**Screening crystals with the rock-salt structure for a target minimum direct gap**

To find a crystal among 10 crystals with the rock-salt structure with a minimum direct gap of 0.4 eV, within 0.1 eV, the candidates were calculated one by one with PW91, using FLEUR. The crystal structures had been relaxed with r2SCAN before these calculations were made. The table below gives the mean atomic mass of every candidate, which was known beforehand.

| candidate | mean atomic mass (u) |
|---|---|
| BaTe | 132.5 |
| AgCl | 71.7 |
| SrSe | 83.3 |
| BaS | 84.7 |
| BaO | 76.7 |
| BaSe | 108.2 |
| PbS | 119.6 |
| MgS | 28.2 |
| PbSe | 143.1 |
| CaSe | 59.5 |

For crystals with the rock-salt structure, a higher mean atomic mass had mostly coincided with a smaller minimum direct gap in earlier results, so candidates were selected with this in mind.

The calculation for AgCl, the first candidate, gave 3.0 eV. To bring the value down, the search moved to a higher mean atomic mass: PbSe, with 143.1 u, gave 0.4 eV. With this result the crystal being looked for had been found, after two runs.